This section asks which pressure gives Li4HgGeO4 (C2/m) a mean nearest-neighbour distance of 1.933 Å, within 0.002 Å. Each run is a SevenNet-0 calculation in SevenNet. The calculations are limited to a fixed set of settings, namely 0, 3, 6 and 12 GPa.

We start at 0 GPa, which gives 1.945 Å. It is well established that pressure usually brings the atoms closer together. With the current value too high, the sensible next choice is 6 GPa, and it yields 1.921 Å. A linear estimate through the two most recent results points to about 3.0 GPa. At 3 GPa, the nearest setting available, we get 1.932 Å. With the result inside the tolerance around the target of 1.933 Å, the search is complete.